The goal is a maximum zone-centre phonon frequency without LO shift of 242 cm⁻¹, with a tolerance of 10 cm⁻¹. We go through 12 crystals that contain cadmium one at a time and calculate the maximum zone-centre phonon frequency without LO shift with PBE in VASP. For each candidate, earlier calculations supply the mean nearest-neighbour distance, shown in the table that follows.

```
candidate	mean nearest-neighbour distance (Å)
CdAs2O6 (P-31m)	1.9209
MgZnCd2Se4 (I-4)	2.5536
Na2CdSn (P6_3/mmc)	3.1417
MgCdPCl (Pmm2)	2.4964
La2CdS4 (spinel)	2.7138
Zn2CdHgS4 (P3m1)	2.4330
Cd3SeS2 (P-3m1)	2.7786
Zn3CdTeSe3 (Pmm2)	2.5481
GaCdS2Cl (P2/m)	2.4966
ZnCdF4 (Cmmm)	2.0985
MgCd2HgS4 (Amm2)	2.5238
CdCuS2 (P-4m2)	2.3594
```

Earlier results for crystals that contain cadmium show that those with a larger mean nearest-neighbour distance mostly have a lower maximum zone-centre phonon frequency without LO shift. This guides the choice of the next candidate.

A calculation on ZnCdF4 opens the search and returns 463 cm⁻¹.

To bring the result down toward the target, we choose a larger mean nearest-neighbour distance: MgZnCd2Se4 with 2.5536 Å, giving 276 cm⁻¹.

Joining the last two results by a straight line gives a mean nearest-neighbour distance of roughly 2.6363 Å. We take La2CdS4 (2.7138 Å), the nearest candidate left, and obtain 288 cm⁻¹.

For La2CdS4, the rule of thumb fails: the result moves away from the target. The mean nearest-neighbour distance is therefore only a rough guide, and we keep searching. Since the value is too high, the next choice is Cd3SeS2, with a larger mean nearest-neighbour distance of 2.7786 Å. The calculation returns 246 cm⁻¹.

The search therefore ends with this crystal as the one sought.